**Searching crystals that contain sulfur for a given band gap**

Which of 16 crystals that contain sulfur has a band gap of 0.568 eV, within 0.100 eV? I calculate the band gap with PBE in Quantum ESPRESSO, one candidate at a time. Before starting, I list the formation energy of the candidates, which earlier calculations have already provided.

```
candidate      structure  formation energy (eV/atom)
CdPbS2            Pmn2_1                      -0.526
ZnCuSeS             P3m1                      -0.434
Li3SeS2           P4/mmm                      -0.717
KLaRu2S6          P4/mmm                      -0.710
BaSr7Zn4S12           Pm                      -1.677
MoSn3S8             R-3m                      -0.357
NaVS2               R-3m                      -1.033
BaSeS                 Cc                      -1.411
Sn3PbS4             R-3m                      -0.451
Mg3Se2S             P3m1                      -1.301
V4SeS7               R3m                      -0.807
Zn3Cd3TeSe3S2       P31m                      -0.629
Mn2SO               R-3m                      -0.871
AgAu3S2             C2/m                       0.094
SrAl2S4             Cccm                      -1.480
MnZnCo4S8          F-43m                      -0.507
```

In earlier results for crystals that contain sulfur, the formation energy and the band gap mostly move in opposite directions: a higher formation energy usually means a smaller band gap. I let this guide the search. I begin the search with KLaRu2S6 and obtain 0.000 eV. I need a higher value, so I go to a crystal with a lower formation energy. For Mn2SO, with -0.871 eV/atom, I get 0.546 eV. So this crystal is the one I wanted, and I stop here.